# LaN (rock salt): the share of N replaced by As needed for a wanted volume per atom

Using MACE-MPA-0 in MACE, I look for the share of N replaced by As at which LaN (rock salt) reaches a volume per atom of 30.2 Å³, within 0.6 Å³. Available settings: 0, 25, 50, 75 and 100 %. Calculations at other settings are not possible.

I start at 50 % and obtain 24.5 Å³. That is too low, and one run does not show which way to go, so I try 75 %. It gives 27.3 Å³. Right direction, but too short a step. I continue to 100 % and get 29.8 Å³. This result lies within the tolerance of the target, and I stop after three runs.